**Young's modulus of LiAgO (I4/mmm) as a function of share of O replaced by S**

Task: find the share of O replaced by S at which LiAgO (I4/mmm) has a Young's modulus of 18 GPa, within 2 GPa. The runs use PBE in the unnamed code. We can run the calculation at 0, 25, 50 and 100 % only.

Start at 25 %. The result is 31 GPa. Too high, and one run gives no direction. A second run follows at 100 %. It gives 18 GPa. That is close enough. The search took two runs.